Selection of elemental crystals by elastic constant C12

Among 12 elemental crystals, one is sought whose elastic constant C12 equals 70.80 GPa, to within 9.00 GPa. Candidates are calculated one after another with SCAN, using VASP 6.6.1. For each candidate the volume per atom is known from prior calculations, as set out below.

| candidate | volume per atom (Å³) |
|---|---|
| Al (fcc) | 16.05 |
| Cu (fcc) | 11.27 |
| Ge (Pm-3m) | 19.20 |
| Fe (bcc) | 11.49 |
| Au (fcc) | 17.08 |
| Ta (bcc) | 17.51 |
| In (bcc) | 26.67 |
| Sn (diamond) | 35.24 |
| Ir (fcc) | 13.58 |
| Pt (fcc) | 14.79 |
| Nb (bcc) | 18.18 |
| Fe (fcc) | 9.84 |

Among elemental crystals, previous calculations indicate that a larger volume per atom generally accompanies a lower elastic constant C12. The search is directed accordingly.

For Fe (fcc), the first candidate, the elastic constant C12 is found to be 276.24 GPa.

As the result is too high, In is chosen next, its volume per atom of 26.67 Å³ being larger. It produces 36.82 GPa.

Because this value is below the target, the next calculation concerns Ge, whose volume per atom is smaller, at 19.20 Å³. It returns 34.07 GPa.

The calculation for Ge departs from the target rather than approaching it. This indicates that other factors besides the volume per atom play a part. The search goes on. Since the value falls short of the target, the search turns to a crystal with a smaller volume per atom, namely Al (16.05 Å³). The result is 65.08 GPa.

With this value the search is complete, as this crystal meets the requirement.